The aim is to find, among 8 crystals of two elements, one whose volume per atom equals 10.082 Å³ within 0.700 Å³. Candidates are calculated one at a time with r2SCANh, using the unnamed plane-wave code. The table below gives the known mean atomic mass for every candidate.

| candidate | structure | mean atomic mass (u) |
|---|---|---|
| NiO | R-3m | 37 |
| InTe | I4/mcm | 121 |
| Ga2O3 | R-3c | 37 |
| SiC | P3m1 | 20 |
| Sc2O3 | C2/m | 28 |
| Gd2O3 | R-3c | 72 |
| SiSn | P3m1 | 73 |
| Sc2Se3 | C2/m | 65 |

The choice of candidates follows a trend from earlier results for crystals of two elements: a higher mean atomic mass mostly comes with a larger volume per atom.

As the first candidate, SiSn has a volume per atom of 27.003 Å³. Since the result exceeds the target, the next candidate has a lower mean atomic mass. This is Sc2O3 (28 u), which gives 11.967 Å³. From the last two results, a linear estimate suggests a mean atomic mass of about 22 u. Among the remaining crystals, SiC (20 u) is closest, and its value is 10.276 Å³. This matches the target of 10.082 Å³, so the search ends with this crystal.